Strain along [11-20] under uniaxial stress as a means to set the volume per atom of LuYO3 (R3c)

For LuYO3 (R3c), the volume per atom is to reach 13.931 Å³, within 0.007 Å³. The strain along [11-20] under uniaxial stress needed for this is found with PET-MAD-S 1.6+D3(BJ) calculations in UPET 0.3.1. Values can be obtained at -1.5, -0.75, 0, +0.75 and +1.5 %, but not in between.

Starting at 0 %, the value is 13.893 Å³. The next run uses +1.5 % and gives 13.965 Å³. This choice follows from the last result, which was too low, and from the fact that stretching a crystal usually gives it more volume. A linear estimate from the last two runs puts the target near +0.79 %. The closest available setting is +0.75 %, which gives 13.928 Å³. This lies close enough to the target of 13.931 Å³. The search stops after three runs.